Candidates: 16 crystals that contain sodium. Wanted: a maximum zone-centre phonon frequency without LO shift of 178 cm⁻¹, allowing 20 cm⁻¹. Each is calculated in turn with LDA in VASP 6.6.1. Bulk modulus for each candidate, from earlier calculations:

| candidate | structure | bulk modulus (GPa) |
|---|---|---|
| NaAgSe | P4/nmm | 46.91 |
| Na2MgZn | P6_3/mmc | 23.15 |
| Na3ICl2 | P-6m2 | 26.79 |
| NaTaSO2 | P4/mmm | 161.17 |
| Na2S | antifluorite | 33.70 |
| NaYS2 | R-3m | 53.47 |
| NaPF4 | R-3m | 77.91 |
| NaYSe2 | R-3m | 45.61 |
| NaTaO2 | P6_3/mmc | 179.08 |
| Na2Ca3Te4 | P-43m | 21.56 |
| NaLaTi2O6 | Pmm2 | 206.25 |
| Na3Pb2 | Cmmm | 19.33 |
| NaVSeS | P-6m2 | 79.85 |
| NaNbSeS | P-6m2 | 82.78 |
| NaTi2BiO6 | P4mm | 117.99 |
| NaAsF4 | R-3m | 74.86 |

Guide for the search: among crystals that contain sodium, the bulk modulus and the maximum zone-centre phonon frequency without LO shift have mostly risen together in earlier results, a higher bulk modulus going with a higher maximum zone-centre phonon frequency without LO shift.

1. Began with NaNbSeS and got 418 cm⁻¹.
2. Since the last result is too high, tried Na2Ca3Te4 (a lower bulk modulus, 21.56 GPa) and got 233 cm⁻¹.
3. That is above the target. Moved to a lower bulk modulus with Na3Pb2, at 19.33 GPa. Result: 165 cm⁻¹.

This is the crystal sought (target 178 cm⁻¹). Search stopped after three runs.